Search over strain along [010] under uniaxial stress for Na4Mg2SeS3 (Fmm2): the volume per atom should come to 25.589 Å³ within 0.020 Å³. Calculations: PBEsol, VASP. The available settings are 0, +1.5, +3 and +4.5 %, and no runs can be made at other values.

Initial setting 0 % gives 25.296 Å³.

The last result is too low, and stretching a crystal usually gives it more volume. The next run therefore uses +3 % and gives 25.580 Å³.

That is near enough to 25.589 Å³, so the search ends after two runs.